There are 10 crystals that contain tin to choose from. We want one with a Debye temperature of 313.3 K, give or take 10.0 K. Each candidate is calculated in turn with SevenNet-0 in SevenNet.

Earlier calculations give the volume per atom of each candidate. The table lists them.

```json
[
  {"candidate": "SiSn2PbO8", "structure": "P2", "volume per atom (Å³)": 11.62},
  {"candidate": "Cu3Ag6Pd3Sn4", "structure": "Cm", "volume per atom (Å³)": 17.32},
  {"candidate": "Hf2TiSnO8", "structure": "P2", "volume per atom (Å³)": 11.95},
  {"candidate": "Cd2SnSe3", "structure": "P-3m1", "volume per atom (Å³)": 25.10},
  {"candidate": "SnSiO4", "structure": "I-4", "volume per atom (Å³)": 19.01},
  {"candidate": "Zr2SnC", "structure": "P6_3/mmc", "volume per atom (Å³)": 18.27},
  {"candidate": "Ba2RuSnO6", "structure": "P4/mmm", "volume per atom (Å³)": 14.15},
  {"candidate": "MgZnSn4O10", "structure": "Amm2", "volume per atom (Å³)": 13.59},
  {"candidate": "Mg2HfSnO6", "structure": "R3", "volume per atom (Å³)": 11.64},
  {"candidate": "GeSn", "structure": "wurtzite", "volume per atom (Å³)": 30.01}
]
```

A rule of thumb guides the next pick. In earlier results for crystals that contain tin, those with a larger volume per atom mostly have a lower Debye temperature.

MgZnSn4O10 comes first. It gives 413.9 K. To bring the value down, we need a larger volume per atom. Zr2SnC has 18.27 Å³ and gives 314.2 K. That matches the target of 313.3 K. The search ends here, after two runs.